Search among 9 crystals of space group C2 for one with a Young's modulus of 63.12 GPa, with a tolerance of 9.00 GPa. The Young's modulus of each candidate is calculated in turn, with PET-OMat-S in UPET.

Volumes per atom for each candidate, from earlier calculations:

| candidate | volume per atom (Å³) |
|---|---|
| Li8V2SbAsO12 | 9.381 |
| Al3GaOs2 | 14.266 |
| Zr2HfTiSi4Ge4 | 16.898 |
| Ni3Pd3C2 | 11.624 |
| Al6Sb2AsP3 | 24.142 |
| W2MoSi4Ge2 | 14.188 |
| Ba4Si7Ge | 26.177 |
| Ta3NbP4 | 15.989 |
| Al2Cu2Te3S | 25.341 |

For crystals of space group C2, past results show a larger volume per atom usually together with a lower Young's modulus. Candidates are picked accordingly.

Starting with Al3GaOs2, the result is 253.71 GPa.

With the value too high, Ba4Si7Ge comes next for its larger volume per atom of 26.177 Å³, and it gives 69.32 GPa.

Found it. This crystal meets the tolerance after two runs.